Using GPAW with LDA+SOC, we calculate the minimum direct gap of 10 crystals that contain sulfur one by one until one comes to 0.602 eV, within 0.060 eV. All crystals entered the calculations in structures previously relaxed with r2SCAN.

The known mean atomic mass of all candidates is listed in the following table.

```
candidate          mean atomic mass (u)
Ge3TeSeS (P3m1)                   76.09
Al2CuAuS4 (I-4)                   55.34
KMg2InS4 (I-42m)                  41.35
Mg2InAgS4 (I-42m)                 49.94
AlGaCu2Se2S2 (C2)                 55.73
AgGaS2 (I-42d)                    60.43
Ga2CuAuS4 (I-4)                   66.03
ZnCd3S4 (P3m1)                    66.36
LiMg2InS4 (I-42m)                 37.33
Al2Cu2TeS3 (C2)                   50.60
```

Candidates are chosen using a trend seen in earlier results for crystals that contain sulfur. Those with a higher mean atomic mass mostly show a smaller minimum direct gap.

Starting with KMg2InS4, we obtain 2.103 eV. Too high. The next choice is ZnCd3S4, whose mean atomic mass of 66.36 u is higher, and its result is 0.935 eV. The straight line through the last two results reaches the target at a mean atomic mass of about 73.49 u. Next is Ge3TeSeS, whose mean atomic mass of 76.09 u is nearest, and the result is 0.620 eV. The result is close enough to 0.602 eV, and this crystal completes the search.